# A worked search through point defects in crystals that contain nitrogen for a given change in volume per atom

Among 11 point defects in crystals that contain nitrogen, the one with a change in volume per atom of -2.217 % is to be found, to within 0.200 %. The candidates are calculated one at a time in VASP with TPSS. For each candidate, the distance to the site's neighbours has been calculated before. The values are as follows.

```
candidate  crystal structure                      defect  mean distance to neighbours (Å)
Al5Ga3N8                P3m1                    16.7% Pb                             2.32
InBSbN                  P3m1  Si-doped, cell of 36 atoms                             1.76
HfTi4N5                 I4/m                      25% Zr                             2.20
TaNb2N3                P-6m2                     16.7% O                             2.31
W2Mo3N5                P-6m2                      25% Hf                             2.30
NbVN2                   Pmm2                      25% Sb                             2.31
Ta3Mo3N4                P4mm                       25% P                             2.62
MoN                   P6_3mc                    12.5% Sn                             2.30
Hf2Ti2CN                  Pm                     12.5% V                             2.11
Ta2AlMoN2               P4mm   S-doped, cell of 24 atoms                             2.43
ZrHfN2                 P-6m2                       25% C                             2.28
```

For point defects in crystals that contain nitrogen, the distance to the site's neighbours and the change in volume per atom have mostly risen together in earlier results: a larger distance to the site's neighbours went with a larger change in volume per atom. The next candidate is chosen on this basis.

The first candidate is S-doped Ta2AlMoN2, for which a change in volume per atom of 4.003 % is obtained.

The value is too high. The next candidate is therefore Hf2Ti2CN with 12.5% V, whose distance to the site's neighbours of 2.11 Å is smaller, and -2.260 % is found for it.

With this crystal the target is reached, so no further candidates need to be calculated.